For Si (diamond), the density is to be brought to 2.33 g/cm³, within 0.01 g/cm³, by varying the biaxial strain in the (111) plane. Calculations with LDA in GPAW supply the values. Only the settings -2, -1, 0, +1 and +2 % can be computed.

A first calculation at 0 % yields 2.36 g/cm³.

It is established that stretching a crystal usually lowers its density. With the value so far too high, the search continues at +2 %. The result is 2.29 g/cm³.

A linear estimate from the last two results puts the target near +0.9 %. The closest setting available, +1 %, gives 2.33 g/cm³.

This meets the tolerance. The search is complete.